We search among 11 crystals of space group P-43m for one whose elastic constant C44 equals 27 GPa to within 2 GPa. Each candidate is calculated in turn, using MACE-MPA-0 in MACE 0.3.16.

From earlier calculations, we know the volume per atom of each candidate. The values are collected in the table below.

```
candidate  volume per atom (Å³)
SrLiIn3P4                  26.8
ZnCd3S4                    24.6
Rb4ZrSe4                   37.9
InB3N4                      8.1
GeSn4C3                    19.2
Mg4TeSe3                   28.7
Al4SbAs3                   24.7
Ga4SbAs3                   25.1
Ge5C3                      14.6
In4SbAs3                   31.3
Si7Ge                      20.8
```

In earlier results for crystals of space group P-43m, a larger volume per atom has mostly been accompanied by a lower elastic constant C44. We use this trend to decide which of the candidates to examine.

Our first calculation is for Mg4TeSe3, and it returns an elastic constant C44 of 24 GPa.

Being below the target, the result points toward a smaller volume per atom, so we calculate SrLiIn3P4 (26.8 Å³) and find 16 GPa.

The result for SrLiIn3P4 moved away from the target, against the rule of thumb, so the volume per atom is clearly not all that counts. The search continues nonetheless. Because the last value is too low, the next candidate should have a smaller volume per atom. ZnCd3S4, at 24.6 Å³, is chosen and yields 28 GPa.

This crystal is therefore the one the search was looking for.